At which biaxial strain in the (010) plane does the volume per atom of Y2TaNbO8 (C2) come to 12.264 Å³, within 0.040 Å³? Calculations with PBEsol in VASP answer the question. The data set contains runs at -2.4, -1.2, 0, +1.2 and +2.4 % only.

A first run at −1.2 % returns 11.901 Å³.

Because the value is too low and stretching a crystal usually gives it more volume, the search chooses 0 % next. That run returns 12.075 Å³.

A straight line through the two latest runs hits the target at roughly +1.3 %. At +1.2 %, the nearest available setting, the result is 12.257 Å³.

This value falls within the tolerance of the target, so the search ends here after three runs.